**Finding the right biaxial strain in the (0001) plane for a chosen strain normal to the plane in CdGeP2 (R3m)**

We want the biaxial strain in the (0001) plane at which CdGeP2 (R3m) has a strain normal to the plane of -1.08 %, to within 0.20 %, and we find it with LDA calculations in CP2K. Only -3, -1.5, +1.5 and +3 % are available as settings for the runs.

At -1.5 %, the first calculation comes out at 1.03 %. Physics gives a clear hint here, since a crystal that is stretched in a plane usually gets thinner across it. As the value so far is too high, the next step is +3 %, which yields -1.91 %. A straight line through the last two runs reaches the target at about +1.7 %. The nearest available setting is +1.5 %, which gives -1.00 %. That is close enough, and the search ends.

For reference, here are all the runs, in the order they were carried out.

<table>
<tr><th>strain (%)</th><th>normal strain (%)</th></tr>
<tr><td>-1.5</td><td>1.03</td></tr>
<tr><td>3</td><td>-1.91</td></tr>
<tr><td>1.5</td><td>-1.00</td></tr>
</table>